### Selection of crystals of space group C2/m that contain oxygen with a given band gap

We search 9 crystals of space group C2/m that contain oxygen for a band gap of 1.357 eV, within 0.100 eV, calculating one candidate at a time with r2SCAN in the unnamed plane-wave code. Earlier calculations give the formation energy for every candidate, as shown in the following table.

| candidate | formation energy (eV/atom) |
|---|---|
| Cu2Ag2TeO6 | -0.71 |
| ScIn2Cu3O6 | -1.73 |
| ZnCdHgO3 | -1.03 |
| TiSi3O8 | -2.93 |
| Bi4PIO4 | -0.89 |
| NaCu7O4 | -0.61 |
| TaGaO4 | -2.68 |
| NbAlO4 | -3.09 |
| GaInCu2O4 | -1.39 |

The choice is guided by earlier results for crystals of space group C2/m that contain oxygen, in which a higher formation energy mostly coincides with a smaller band gap. A first calculation for ZnCdHgO3 gives 0.698 eV. This lies below the target. With its lower formation energy of -1.73 eV/atom, ScIn2Cu3O6 is calculated next and gives 1.390 eV. The crystal matches the target value 1.357 eV within the tolerance, which ends the search.